Among 11 crystals that contain arsenic, one with a band gap of 1.618 eV, within 0.060 eV, was to be found. Candidates were calculated one at a time with G0W0@PBEsol in VASP. The crystal structures had been relaxed with r2SCAN before these calculations were made. The following table lists the mean atomic mass of each candidate, as already known:

| candidate | structure | mean atomic mass (u) |
|---|---|---|
| AlAs | wurtzite | 51.0 |
| AlGa2As3 | Cc | 65.2 |
| Ag3AsS4 | I-42m | 65.8 |
| GaAlAs2 | R3m | 61.6 |
| GaAs | zinc blende | 72.3 |
| BAs | R-3m | 42.9 |
| AlGaAsP | R3m | 50.7 |
| KSnAs | P6_3mc | 77.6 |
| GaAlAs2 | P3m1 | 61.6 |
| AlGaIn2As4 | Cm | 78.3 |
| Mg4AsCl5 | P-62m | 34.9 |

Among crystals that contain arsenic, earlier results indicate that the band gap is mostly smaller where the mean atomic mass is higher. This served as a guide in the search.

First, AlAs was calculated, with a result of 2.355 eV. The result exceeded the target, and GaAlAs2 (P3m1), whose mean atomic mass was 61.6 u, was chosen for its higher mean atomic mass. It gave 1.728 eV. By a linear estimate through the last two results, the target lies at a mean atomic mass of about 63.5 u. Among the remaining candidates, AlGa2As3 is closest, at 65.2 u, and gave 1.584 eV. This agrees with the target of 1.618 eV within the tolerance, and the search was concluded with this crystal. In total, three runs were made.